**Finding the pressure that gives Zr3Hf2O10 (R-3m) the wanted volume per atom**

For Zr3Hf2O10 (R-3m), we look for the pressure at which the volume per atom comes to 10.718 Å³, allowing 0.010 Å³ either way. We use TPSS in VASP for each calculation. One practical point before we go on: calculations can be done only at 0, 2, 4 and 6 GPa.

The first run, at 2 GPa, gives 10.883 Å³. Our result is too high, so we need to move the setting. We know that pressure lowers the volume per atom. That points us to 6 GPa, which gives 10.723 Å³. We have hit the target of 10.718 Å³ closely enough, so no more runs are needed. In total the search took two runs.